Which of 13 bismuth-doped crystals has a change in volume per atom of 1.6 %, within 0.1 %? The change in volume per atom is calculated with PET-OMAD-S in UPET, one candidate at a time.

Values of the distance to the site's neighbours are available for all candidates from earlier calculations. They are set out in the following table.

\begin{tabular}{lrrr}
\hline
candidate & crystal structure & defect & mean distance to neighbours (Å) \\
\hline
BeTe & wurtzite & Bi-doped, cell of 36 atoms & 2.4454 \\
AlCd2AgTe4 & Pmm2 & Bi-doped, cell of 32 atoms & 2.7582 \\
Si3Ge2 & R-3m & Bi-doped, cell of 30 atoms & 2.6745 \\
TlAgTe & Pnma & Bi-doped, cell of 24 atoms & 2.8914 \\
TaNbC2 & P-6m2 & Bi-doped, cell of 32 atoms & 2.3319 \\
Sc5Pb3 & P6\_3/mcm & Bi-doped, cell of 32 atoms & 3.1755 \\
NbAu3Te4 & P-43m & Bi-doped, cell of 32 atoms & 2.7882 \\
TaNb2C3 & Immm & Bi-doped, +2\% biaxial strain in the (001) plane, cell of 30 atoms & 2.3422 \\
TiTaCN & R3m & Bi-doped, cell of 52 atoms & 2.3244 \\
Au5Sb & R32 & Bi-doped, cell of 24 atoms & 2.9988 \\
CaRu4Sn6 & I-42m & Bi-doped, cell of 33 atoms & 2.6810 \\
CaSi2 & CdI2 type & Bi-doped, cell of 27 atoms & 2.6805 \\
TaNbP2 & Pmm2 & Bi-doped, cell of 32 atoms & 2.7109 \\
\hline
\end{tabular}

In earlier results for bismuth-doped crystals, the distance to the site's neighbours and the change in volume per atom mostly change in opposite directions: a larger distance to the site's neighbours is accompanied by a smaller change in volume per atom. The choice of candidates follows this trend. For Bi-doped TiTaCN, the first candidate, a change in volume per atom of 2.5 % is calculated. The value exceeds the target. Next, Bi-doped BeTe is chosen for its larger distance to the site's neighbours (2.4454 Å), and 0.4 % is obtained. By a straight line through the last two points, the target lies near a distance to the site's neighbours of 2.3763 Å. Bi-doped TaNb2C3, with 2.3422 Å, comes closest and gives 1.6 %. The target is reached with Bi-doped TaNb2C3, for which 1.6 % is obtained, after three runs in total.